For MoS2 (R3m), we look for the biaxial strain in the (0001) plane that brings the density to 5.023 g/cm³, within 0.010 g/cm³. Each run uses PBE+D3(BJ) in VASP. The settings we can actually compute are 0, +0.75, +1.5 and +2.25 %, and that is the full list.

We begin with 0 %, which gives 5.160 g/cm³. Right now we are too high. Here the physics helps: stretching a crystal usually lowers its density. That points us to +1.5 %, which gives 5.049 g/cm³. Good direction, too short a step. We go further, to +2.25 %, and get 4.995 g/cm³. We end up stuck between +1.5 % and +2.25 %. They are neighbours, and 5.023 g/cm³ lies between their results, yet neither is within the tolerance. +1.5 % comes closest with 5.049 g/cm³. A straight line between the two puts the target at roughly +1.86 %.